This section searches for the biaxial strain in the (10-10) plane that brings the mean nearest-neighbour distance of Co4Si3Ge (R3) to 2.299 Å, within 0.002 Å. All runs use PBEsol in VASP 6.6.1. We can only run the calculations at -3.6, -2.4, -1.2 and 0 %.

We start at 0 % and obtain 2.313 Å.

The current value is too high, and stretching a crystal usually moves its atoms apart. The next setting is therefore −1.2 %. It returns 2.299 Å. The result falls within the tolerance, so no further run is needed.